Using MACE 0.3.16 with MACE-MPA-0, candidates from 9 point defects in crystals that contain boron are calculated one by one until one has a substitution energy of -0.752 eV within 0.100 eV.

Listed below is the change in volume per atom for each candidate, taken from earlier calculations.

| candidate | crystal structure | defect | change in volume (%) |
|---|---|---|---|
| B4PN3 | Cm | C-doped, cell of 32 atoms | 1.2 |
| InB2N3 | P3m1 | Ge-doped, cell of 48 atoms | -0.7 |
| Fe2MoB4 | Immm | Nb-doped, cell of 35 atoms | 0.8 |
| MgB2 | P6/mmm | Cd-doped, cell of 24 atoms | 1.7 |
| ThWB4 | Cmmm | Mn-doped, cell of 24 atoms | -2.0 |
| FeCoNi2B4 | Pm | Mn-doped, cell of 32 atoms | 0.3 |
| Ga4B2SbP5 | P3m1 | Zn-doped, cell of 48 atoms | 0.0 |
| Fe6Ge2B | P-62m | Pb-doped, cell of 27 atoms | 4.6 |
| Ti2ReB2 | P4/mbm | W-doped, cell of 30 atoms | 0.6 |

Among point defects in crystals that contain boron, earlier results show that a larger change in volume per atom mostly goes with a higher substitution energy, and the choice follows this.

The first candidate is Pb-doped Fe6Ge2B, and its substitution energy comes out as 2.433 eV.

Since the result exceeds the target, Nb-doped Fe2MoB4 follows, with a smaller change in volume per atom of 0.8 %, and yields -0.753 eV.

That matches the target of -0.752 eV, so this is the crystal the search was looking for. Total: two runs.